Calculations with PET-OMat-S in UPET determine which strain along [1-100] under uniaxial stress brings the volume per atom of GaN (wurtzite) to 11.69 Å³, within 0.01 Å³. The settings at which a run can be performed are -2, -1, 0, +1 and +2 %, and no intermediate values are available.

Run 1 is made at 0 %. Result: 11.76 Å³. So far the result is too high. It is known that stretching a crystal usually gives it more volume. The next setting is therefore -2 %, and it yields 11.62 Å³. By a linear estimate through the last two points, the target lies at about -1.0 %. The next run uses -1 % and yields 11.69 Å³. That lies within the tolerance, so no further run is needed. Total: three runs.